## A search of crystals that contain rhodium for a given density of states near the Fermi level

Which of 9 crystals that contain rhodium reaches a density of states near the Fermi level of 0.498 states/eV per atom, within 0.040 states/eV per atom? Candidates are calculated one after another with LDA (VWN) in FLEUR. The calculations used structures previously relaxed with PBEsol.

Candidates and their mean atomic mass, known beforehand:

| candidate | structure | mean atomic mass (u) |
|---|---|---|
| PtRhMo6 | Pm-3 | 109 |
| Cu6RhIr | P-6m2 | 85 |
| Mn3Rh3Sn2 | P4mm | 89 |
| CoRh | WC type | 81 |
| TaCoRhRu | Pmmm | 111 |
| Li2AlRh | F-43m | 36 |
| AlCu6Rh | P-6m2 | 64 |
| PtRh | R-3m | 149 |
| Al2Rh | antifluorite | 52 |

Among crystals that contain rhodium, a higher mean atomic mass has mostly gone with a higher density of states near the Fermi level in earlier results. The search uses this to choose candidates.

Candidate one, Li2AlRh, yields 0.329 states/eV per atom.

Al2Rh follows, chosen for its higher mean atomic mass of 52 u. Result: 0.476 states/eV per atom.

With this result inside the tolerance, this crystal is the answer. The search ends.